# Matching a wanted shear modulus within crystals that contain indium

Among 11 crystals that contain indium, we seek one whose shear modulus equals 35 GPa within 3 GPa, evaluating the candidates one after another with PET-MAD-S 1.6+D3(BJ) in UPET.

The table below gives the volume per atom of each candidate, taken from earlier calculations.

| candidate | structure | volume per atom (Å³) |
|---|---|---|
| ScInN2 | Pna2_1 | 14.8 |
| Ga2In2Se3S | P3m1 | 25.9 |
| Sc3AlIn2N6 | Cm | 11.1 |
| Ga3In2P5 | C2 | 21.9 |
| InAsS4 | I-4 | 25.5 |
| Ga5InS6 | Cm | 22.1 |
| Al2InBi3 | I-4m2 | 33.7 |
| GaIn5Sb6 | P-4m2 | 33.4 |
| In3SbAsP | Pm | 29.0 |
| Y2AlGa2InN6 | P1 | 13.6 |
| Ga3In2N5 | I-4m2 | 12.8 |

Since earlier results for crystals that contain indium show a larger volume per atom mostly accompanying a lower shear modulus, the search among them relied on this tendency.

1. The search starts with InAsS4, for which the shear modulus is 12 GPa.
2. The result is below the target, so Ga3In2P5, with a smaller volume per atom of 21.9 Å³, is calculated next and gives 42 GPa.
3. The straight line through the last two points reaches the target at a volume per atom near 22.7 Å³, and Ga5InS6, whose volume per atom of 22.1 Å³ is closest among those left, yields 21 GPa.

The guiding rule, applied to the results gathered so far, narrows the volume per atom of the wanted crystal to the range from 21.9 Å³ to 22.1 Å³. None of the candidates left to try falls within it, so the screening stops short of its aim, the nearest value being the 42 GPa found for Ga3In2P5.